### Searching crystals of space group Cmmm for a target density

The task is to pick out, from 13 crystals of space group Cmmm, one with a density of 2.66 g/cm³ within 0.20 g/cm³. The candidates are calculated singly with PBE in VASP.

Here is the mean atomic mass of each candidate, which we already know:

| candidate | mean atomic mass (u) |
|---|---|
| TiMoSe4 | 76.6 |
| SmF | 84.7 |
| Al3InN4 | 31.5 |
| Na2Ru | 49.0 |
| SiGe6 | 66.3 |
| ZnAs | 70.2 |
| Al3Ag4 | 73.2 |
| Nd2BeCl | 83.2 |
| NaBe3 | 12.5 |
| BaAl2B4 | 33.5 |
| MgS | 28.2 |
| Li4Si | 11.2 |
| NaRh | 62.9 |

In earlier results for crystals of space group Cmmm, those with a higher mean atomic mass have tended to show a higher density, and we use that to choose the next candidate.

We began with SiGe6, whose density comes out at 5.46 g/cm³.

The value is too high, so we went for Al3InN4, which has a lower mean atomic mass of 31.5 u. It gives 5.42 g/cm³.

Too high. Going to a lower mean atomic mass, we tried Li4Si (11.2 u) and got 1.03 g/cm³.

Drawing a straight line through the two latest results, the target should sit at a mean atomic mass of roughly 18.7 u. Among those left, NaBe3 is nearest at 12.5 u. Its result is 1.33 g/cm³.

The result is below the target, so the next pick has a higher mean atomic mass. That is MgS, with 28.2 u, and it gives 1.91 g/cm³.

After five runs, we have not found the crystal we were looking for. The results and the search rule point to a mean atomic mass between 28.2 u and 31.5 u, aiming at 2.66 g/cm³, yet no candidate left to try has a value there. Of everything computed, MgS came closest with 1.91 g/cm³.